Which of 9 crystals that contain magnesium has a band gap of 1.194 eV, within 0.070 eV? We calculated the band gap for one candidate at a time with PBEsol in VASP.

From earlier calculations, the candidates have the following mean nearest-neighbour distances:

```json
[
  {"candidate": "MgFeCuMo (P4mm)", "mean nearest-neighbour distance (Å)": 2.572},
  {"candidate": "Mg2AlAgS4 (Aem2)", "mean nearest-neighbour distance (Å)": 2.326},
  {"candidate": "Mg2Pd (antifluorite)", "mean nearest-neighbour distance (Å)": 2.706},
  {"candidate": "Mg2ZnCdSO3 (Pm)", "mean nearest-neighbour distance (Å)": 2.037},
  {"candidate": "MgAg2SiTe4 (Ama2)", "mean nearest-neighbour distance (Å)": 2.633},
  {"candidate": "Y2Mg (R32)", "mean nearest-neighbour distance (Å)": 3.370},
  {"candidate": "Mg4HfSnO8 (C2/m)", "mean nearest-neighbour distance (Å)": 2.020},
  {"candidate": "Mg6Te3Se2S (Pm)", "mean nearest-neighbour distance (Å)": 2.586},
  {"candidate": "LaMg2 (cubic Laves)", "mean nearest-neighbour distance (Å)": 3.246}
]
```

For crystals that contain magnesium, earlier results show that a larger mean nearest-neighbour distance mostly goes with a smaller band gap. The choice of candidate follows this.

The search starts with Mg6Te3Se2S, giving 1.853 eV.

Too high. A larger mean nearest-neighbour distance should help, so Mg2Pd (2.706 Å) comes next, giving 0.000 eV.

A straight line through the last two results puts the target at a mean nearest-neighbour distance of about 2.629 Å. Of those left, MgAg2SiTe4 comes nearest (2.633 Å), and it gives 0.000 eV.

No crystal was found. On the evidence gathered and the rule steering the search, the mean nearest-neighbour distance ought to lie between 2.586 Å and 2.633 Å, and no untried candidate has a mean nearest-neighbour distance in that range. The best result was Mg6Te3Se2S's, at 1.853 eV.